Locating a target maximum zone-centre phonon frequency without LO shift within a set of crystals that contain molybdenum

To find a crystal among 10 crystals that contain molybdenum with a maximum zone-centre phonon frequency without LO shift of 713 cm⁻¹ (within 6 cm⁻¹), candidates were calculated one after another at the PBE+D3(BJ) level using GPAW.

For each candidate, the table below gives the bulk modulus obtained in earlier calculations.

```
candidate,bulk modulus (GPa)
MoSeS (P6_3mc),59.49
MoTeSe (P6_3mc),53.27
MoS2 (P6_3/mmc),62.62
WMoO4 (Cm),105.66
MoAsBr (R3m),56.86
WMoS4 (P-6m2),64.29
MoTeSe (Pm),49.04
Mo4TeSe7 (Pm),54.69
WMoSe3S (Cm),58.81
W3MoTe2Se6 (Pmm2),54.59
```

In earlier results for crystals that contain molybdenum, crystals with a higher bulk modulus mostly had a higher maximum zone-centre phonon frequency without LO shift as well, which guides the selection here. The search starts with MoSeS, which yields a maximum zone-centre phonon frequency without LO shift of 438 cm⁻¹. With the result below the target, we turned to WMoO4, whose bulk modulus of 105.66 GPa is higher, and found 713 cm⁻¹. The target of 713 cm⁻¹ is met by WMoO4, with 713 cm⁻¹, after two runs.